Here the strain along [001] under uniaxial stress is varied until the volume per atom of Pb4Se3S (P4/mmm) comes to 28.6 Å³, allowing 0.1 Å³ either way. Each run is a PET-OMat-S calculation in UPET 0.3.1. Only the following settings can be run: -4.5, -3, -1.5 and 0 %.

A first run at -4.5 % comes out at 28.3 Å³. So far the result is too low, and because stretching a crystal usually gives it more volume, the search moves to -1.5 %. That run gives 29.0 Å³. From a straight line through the two most recent results, the target should be at about -3.2 %. The run at -3 %, as close as possible to that, gives 28.6 Å³. This result is close enough to 28.6 Å³, and the search ends after three runs.